## Reaching a target lattice parameter c in LaAlCu2O4 (C2/m) by varying the pressure

The question addressed by these PBEsol calculations in VASP is at which pressure the lattice parameter c of LaAlCu2O4 (C2/m) equals 5.8835 Å, within a tolerance of 0.0050 Å. Only the settings 0, 2.5, 5 and 10 GPa were available for the runs.

Starting from 0 GPa, the first result is 5.9350 Å.

At this point the result is too high. It is known that pressure usually shortens the lattice parameters. This points the search toward 2.5 GPa, where the value is 5.9071 Å.

A linear estimate from the last two results places the target near 4.6 GPa, so the next run is at 5 GPa, the closest available setting. It yields 5.8809 Å.

This meets the target of 5.8835 Å within the tolerance, so the search stops after three runs.